Using PBE in VASP, we searched for the share of Sn replaced by Hf at which SnC (wurtzite) has a lattice parameter c of 5.150 Å, within 0.200 Å. Only 0, 16.7, 50, 83.3 and 100 % are available as settings for the runs.

A first calculation at 0 % yields 5.880 Å. Since the first run used an extreme setting and came out too high, the search could only continue in one direction. 16.7 % was next and gave 5.847 Å. The step was in the right direction but too short. A run at 50 % gives 5.660 Å. The target was not yet reached, so we went on to 100 %. It gives 4.635 Å. A straight line through the last two runs reaches the target at about 75 %. The nearest available setting is 83.3 %, which gives 4.650 Å. No available setting reaches 5.150 Å within the tolerance. The two neighbouring settings 50 % and 83.3 % give results on either side of it. Of these, 83.3 % is closer, with 4.650 Å. Linear interpolation places the target at about 67 %.

Each run from the steps above is given in the table below, in the order performed.

| share replaced (%) | c (Å) |
|---|---|
| 0 | 5.880 |
| 16.7 | 5.847 |
| 50 | 5.660 |
| 100 | 4.635 |
| 83.3 | 4.650 |